# Search across crystals of space group R3m for a given minimum direct gap

The aim is to find, among 9 crystals of space group R3m, one with a minimum direct gap of 2.016 eV within 0.070 eV. Candidates are calculated one by one using PBE in FLEUR MaX-R8.1. All structures were first relaxed with PBEsol and then used unchanged in the calculations. For all candidates, the mean atomic mass is available in advance:

```
candidate   mean atomic mass (u)
ScAlMgO4                   22.89
NaSbTeSe                   87.83
Al2CS                      24.51
ZnS                        48.72
LiSbTeO                    68.07
GePb4Te4Se                149.08
ScTlSeS                    90.09
YSc3InN5                   40.86
SiSn                       73.40
```

Earlier results for crystals of space group R3m show that those with a higher mean atomic mass mostly have a smaller minimum direct gap, and this guides the choice of the next candidate. The calculation for NaSbTeSe, the first candidate, yields a minimum direct gap of 1.254 eV. The result lies below the target. We therefore move to a lower mean atomic mass and try LiSbTeO (68.07 u), which gives 1.497 eV. Drawing a straight line through the two most recent results points to a mean atomic mass near 25.87 u. We therefore try Al2CS (24.51 u) and obtain 1.777 eV. Too low. The next choice is ScAlMgO4, whose mean atomic mass of 22.89 u is lower, and it yields 4.433 eV. After four runs, the workflow stops without finding a suitable crystal. The rule that guided the search, taken together with the values obtained, places the required mean atomic mass between 22.89 u and 24.51 u. No untried candidate lies within that interval. The nearest value came from Al2CS, with 1.777 eV.